# Candidates from crystals that contain gold for a given elastic constant C12

Target: an elastic constant C12 of 52.4 GPa, within 2.0 GPa, for one of 12 crystals that contain gold. Calculations are done one at a time with MACE-MPA-0 in MACE.

Earlier calculations give the volume per atom of each candidate:

| candidate | volume per atom (Å³) |
|---|---|
| Ga2AgAu (Heusler) | 18.2 |
| CoAuSe2 (R3m) | 21.9 |
| AuO2 (Fd-3m) | 16.3 |
| CuAu2Sn3 (P-6m2) | 22.4 |
| SmAuSi (P4/nmm) | 21.9 |
| AgAu2Sn (P-6m2) | 22.7 |
| InAuSn (I4/mmm) | 24.2 |
| CaNiAuP2 (I-4m2) | 16.8 |
| AuPd2Sn (P4/mmm) | 17.6 |
| Co2AuSn (P4/mmm) | 14.7 |
| Ni3AuSn2 (P-3m1) | 15.2 |
| GaAu5P (P4/mmm) | 18.3 |

For crystals that contain gold, earlier results link a larger volume per atom with a lower elastic constant C12 in most cases. Candidates are picked with this in mind.

First candidate: AuPd2Sn, with an elastic constant C12 of 109.3 GPa. Since the value is too high, a crystal with a larger volume per atom is chosen next. This is InAuSn, with 24.2 Å³, and it gives 53.7 GPa. This is the crystal that was looked for, so the search stops here.